In this example we wanted to know at which biaxial strain in the (001) plane the volume per atom of TeH2O4 (P2_12_12_1) reached 11.25 Å³, within 0.01 Å³. We answered this with rev-vdW-DF2 calculations in VASP. We could only run calculations at -2.25, -1.5, -0.75 and 0 %, so we limited the search to these settings.

As a starting point we chose 0 %. The result was 11.34 Å³. We were too high at this stage. Since stretching a crystal usually gives it more volume, we moved to -0.75 %, on the side that should correct this. That run gave 11.25 Å³. This was within the tolerance, so the search stopped here.